The question is which of 10 crystals that contain yttrium has a minimum direct gap of 2.5 eV, within 0.1 eV. I calculated candidates one at a time using vdW-DF-C09 in SIESTA 5.4.2. The formation energy of each candidate is already known from earlier calculations, and I list it in the table below.

```
candidate         structure  formation energy (eV/atom)
YH2F                 P4/mmm                       -1.65
YBi2SbS6                 Cm                       -0.97
LaYO3                P2_1/m                       -3.75
YSc2Al2N5              I4mm                       -1.88
YGa5N6                   Cm                       -0.91
CsYSe2                 R-3m                       -1.96
YIn2N3                 Immm                       -0.80
YSc2In2N5              I4mm                       -1.42
YGaO3      cubic perovskite                       -2.82
YIO                  P4/nmm                       -3.17
```

Earlier results for crystals that contain yttrium show that those with a higher formation energy mostly have a smaller minimum direct gap. I used this to guide the choice.

I began with YGa5N6 and got 1.7 eV. Since the result is below the target, I picked YSc2In2N5, with a lower formation energy of -1.42 eV/atom. Its result is 0.6 eV. YSc2In2N5 broke the rule of thumb, moving away from the target, so formation energy is only a rough guide. The search continued. To bring the value up I chose YIO, with a lower formation energy (-3.17 eV/atom). It gives 3.6 eV. Drawing a straight line through the last two results points to a formation energy near -2.53 eV/atom. I ran YGaO3, with -2.82 eV/atom, and got 3.4 eV. Since the result is above the target, I picked CsYSe2, with a higher formation energy of -1.96 eV/atom. Its result is 2.5 eV. This is the crystal I was looking for, so the search ends here.